Finding a crystal with a given mean nearest-neighbour distance among crystals of space group Cmmm

The task: find one of 13 crystals of space group Cmmm whose mean nearest-neighbour distance is 2.068 Å, within 0.040 Å. We calculate candidates one by one with LDA in CP2K.

The table gives the known mean atomic mass of each candidate.

```
candidate    mean atomic mass (u)
RbKAl2Br8                      68
MoGeO4                         39
ZrTiO4                         34
SiGeO4                         27
LaGa2Ni                        84
Sc3AlN4                        27
Rb2Sn2BrCl5                    67
Cd2SnPbS4                      85
Al8Ni6CuAg                     46
LaNiCu4                        75
Mg3ZnO4                        25
Zr2TiPb3O9                     66
Al3Ag                          47
```

Earlier results for crystals of space group Cmmm show that those with a higher mean atomic mass mostly have a larger mean nearest-neighbour distance. We use this to guide the choice.

The first candidate is LaGa2Ni. Its mean nearest-neighbour distance comes out as 2.582 Å. We need a lower value, so we move to a lower mean atomic mass. Al3Ag has 47 u and gives 2.806 Å. Al3Ag breaks the rule of thumb. Its result moves away from the target. The mean atomic mass alone does not decide. We continue. We need a lower value, so we move to a lower mean atomic mass. Mg3ZnO4 has 25 u and gives 2.093 Å. So this crystal is the one we want. The search ends.